**Adjusting strain along [111] under uniaxial stress to reach a chosen band gap for Mg2Si (antifluorite)**

Runs with HSEsol in VASP 6.6.1 are used to pin down the strain along [111] under uniaxial stress at which the band gap of Mg2Si (antifluorite) equals 0.466 eV, to within 0.005 eV. The crystal structures had been relaxed beforehand with PBEsol. Runs can only be done at 0, +1, +2 and +3 %. Nothing in between is available.

At 0 % the calculation returns 0.525 eV. As the opening run used the end-most setting and the result was too high, the search can only go one way from here. +2 % gave 0.464 eV. That is near enough to 0.466 eV. Search finished after two runs. An interpolation between the runs suggests that 0.466 eV itself would come at roughly +1.93 %.